**Search over biaxial strain in the (0001) plane for a target Fermi velocity in SrAu2 (P6/mmm)**

At which biaxial strain in the (0001) plane does the Fermi velocity of SrAu2 (P6/mmm) reach 8.41 ×10⁵ m/s, within 0.01 ×10⁵ m/s? Calculations with r2SCAN in VASP answer this. Sampling is restricted to -1.5, -1, -0.5 and 0 %, with nothing in between.

Starting at 0 % yields 8.48 ×10⁵ m/s. With the first run at a limit of the range and its value too high, the remaining choices all lie on one side. The run at -1 % yields 8.35 ×10⁵ m/s. By a linear estimate, the target lies at about -0.54 %. Running at the nearest setting, -0.5 %, yields 8.41 ×10⁵ m/s. This falls within the tolerance, so the search for 8.41 ×10⁵ m/s ends with three runs.